Among crystals of space group R3m that contain sulfur: finding a crystal with a given minimum direct gap

Among 10 crystals of space group R3m that contain sulfur, we looked for one with a minimum direct gap of 1.37 eV, within 0.07 eV. The minimum direct gap was calculated with PBEsol in FLEUR MaX-R8.1, candidate by candidate. The crystal structures had been relaxed with r2SCAN before these calculations. For each candidate, the mean atomic mass was known in advance. The table gives it.

```
candidate   mean atomic mass (u)
Na3SbSeS3                   45.7
ZnAlPS                      38.8
ZnAlAsS                     49.8
GePbTeS                    109.9
Zn5TeSeS3                   63.0
GeSnTeS                     87.8
GeSnSeS                     75.6
ZnBeS2                      34.6
Mg2Zn3TeS4                  50.1
CdPbTeS                    119.8
```

The choice followed earlier results for crystals of space group R3m that contain sulfur. In these, the minimum direct gap was mostly smaller where the mean atomic mass was higher. The search began with ZnAlPS, which gave 1.98 eV. Above the target. A crystal with a higher mean atomic mass was needed. We took Zn5TeSeS3 (63.0 u), which gave 0.19 eV. From the last two results, a straight line pointed to a mean atomic mass near 47.0 u. We took Na3SbSeS3, whose mean atomic mass was 45.7 u. It gave 1.70 eV. The linear estimate gave a mean atomic mass of about 49.5 u. ZnAlAsS, at 49.8 u, was the nearest candidate left. Its result was 1.21 eV. The search ended without a match. The results so far and the search rule put the wanted mean atomic mass between 45.7 u and 49.8 u. No untried candidate lay in that range. The closest result was that of ZnAlAsS, at 1.21 eV.